For CaMnFeP2 (I-4m2), we searched for the biaxial strain in the (001) plane at which the density equals 5.052 g/cm³ to within 0.010 g/cm³, using PBEsol as implemented in Quantum ESPRESSO 7.5. The setting can take only the values -2, -1, 0, +1 and +2 %, and no other values were available for the calculations.

The search begins at 0 %, with a result of 5.009 g/cm³.

Our value is too low. We know that stretching a crystal usually lowers its density, so the next setting to try is -1 %, and it yields 5.058 g/cm³. The result falls within the tolerance, which completes the search after two runs.